The task is to find the biaxial strain in the (100) plane at which the volume per atom of Zn6Ni5Au (Pmmm) reaches 12.221 Å³, within 0.007 Å³. We answer it with PBEsol calculations in the unnamed plane-wave code. Calculations are available only at 0, +1, +2 and +3 %, so the answer has to be chosen from among these settings.

Starting at 0 %, the result is 12.116 Å³. The result up to now is too low. It is known that stretching a crystal usually gives it more volume, so the setting should be changed in that sense, and we therefore try +1 %, obtaining 12.172 Å³. The linear estimate from the last two runs is about +1.9 %, so the next run is at the nearest available setting, +2 %. It gives 12.220 Å³. This is within the tolerance, so the search ends here after three runs.